The aim is to find the pressure at which AlSb (zinc blende) has a width of the top valence band of 2.83 eV to within 0.01 eV, using PBEsol in the unnamed code. We can carry out calculations at -2, 0, 0.7 and 1.5 GPa, and at no other settings.

At 0 GPa the result is 2.73 eV. The value is below the target. With only one point the direction is unclear, so a second run at -2 GPa was made, giving 2.59 eV. From the last two runs, a linear estimate gives roughly 1.43 GPa. The run at 1.5 GPa, the closest available, yields 2.82 eV. That meets the tolerance, and the search finishes after three runs.